For Li2PtF6 (P4_2/mnm), what biaxial strain in the (001) plane gives a density of 4.98 g/cm³ within 0.01 g/cm³? Calculations with PBE, done in SIESTA, will tell us. Runs were not possible at arbitrary settings. We could use 0, +1, +2 and +3 % and no others.

Our first calculation is at 0 %. The result is 5.13 g/cm³. The result so far is too high. Since stretching a crystal usually lowers its density, the next setting should lie on the side that corrects this, so we ran +2 %, which gave 4.98 g/cm³. This meets the target within the tolerance, and the search stops here. All together, two runs were made.